Here the task is to find the strain along [001] under uniaxial stress that brings the volume per atom of MnFe6Co (P4/mmm) to 11.496 Å³, with a tolerance of 0.005 Å³. The runs are done with SevenNet-l3i5 in SevenNet. My calculations are limited to the following settings: -1.5, -0.75, 0, +0.75 and +1.5 %.

At 0 % I obtain 11.441 Å³. So far the result is too low, and I know that stretching a crystal usually gives it more volume. That points me to +1.5 %. It gives 11.497 Å³. The result lies within the tolerance of the target, so I am done after two runs.